**Selecting from crystals that contain mercury by mean nearest-neighbour distance**

Which of 12 crystals that contain mercury has a mean nearest-neighbour distance of 2.53 Å, within 0.03 Å? The mean nearest-neighbour distance is calculated with PBE in the unnamed plane-wave code, one candidate at a time.

The candidates and their known mean atomic masses:

\begin{tabular}{lr}
\hline
candidate & mean atomic mass (u) \\
\hline
ZnHg4S5 (R3m) & 103 \\
MgZn3Cd2Hg2Se8 (Cm) & 92 \\
Mn2HgSn (Pmmm) & 107 \\
HgZnTe2 (P-4m2) & 130 \\
CdHg5SeS5 (Pm) & 113 \\
Mg3ZnHg2Te6 (P3m1) & 109 \\
Mg3Zn2HgSe2S4 (Cm) & 58 \\
CdHgSeS (P3m1) & 106 \\
MgHgH3F (Amm2) & 41 \\
Al2HgS4 (P-42m) & 55 \\
Zn6HgO7 (C2/m) & 50 \\
CdHgS2 (R3m) & 94 \\
\hline
\end{tabular}

Earlier results for crystals that contain mercury show that those with a higher mean atomic mass mostly have a larger mean nearest-neighbour distance. This guides the choice here. Calculated first, CdHgS2 has a mean nearest-neighbour distance of 2.58 Å. The result exceeds the target, so the search moves to a lower mean atomic mass: MgZn3Cd2Hg2Se8 (92 u) yields 2.55 Å. With this result the search is complete: this crystal meets 2.53 Å.